The aim is to find, among 11 crystals of space group P3m1, one with a volume per atom of 25.71 Å³ (tolerance 0.70 Å³). Candidates are calculated one by one using revTPSS in VASP 6.6.1.

For reference, the mean atomic mass of every candidate is given below.

\begin{tabular}{lr}
\hline
candidate & mean atomic mass (u) \\
\hline
SiC & 20 \\
Si3Sn & 51 \\
CsLiSO & 47 \\
Hg2SeS & 128 \\
ScAl2N3 & 23 \\
B2PN & 17 \\
MgCdSeS & 62 \\
TiNbCrN3 & 39 \\
Si3Ge & 39 \\
TiNbWN3 & 61 \\
TiNbMoN3 & 46 \\
\hline
\end{tabular}

Earlier results for crystals of space group P3m1 show that those with a higher mean atomic mass mostly have a larger volume per atom, and this guided the choice of candidates. Starting with Si3Sn, the calculated volume per atom is 23.47 Å³. To bring the value up, a candidate with a higher mean atomic mass is needed. TiNbWN3, whose mean atomic mass is 61 u, gives 10.12 Å³. TiNbWN3 did not follow the expected tendency and moved away from the target, so mean atomic mass is only a partial guide. Further candidates follow. To bring the value up, a candidate with a higher mean atomic mass is needed. Hg2SeS, whose mean atomic mass is 128 u, gives 28.28 Å³. The value is above the target, so MgCdSeS is chosen for its lower mean atomic mass of 62 u. Its result is 26.07 Å³. The search ends with this crystal, whose result is within the tolerance.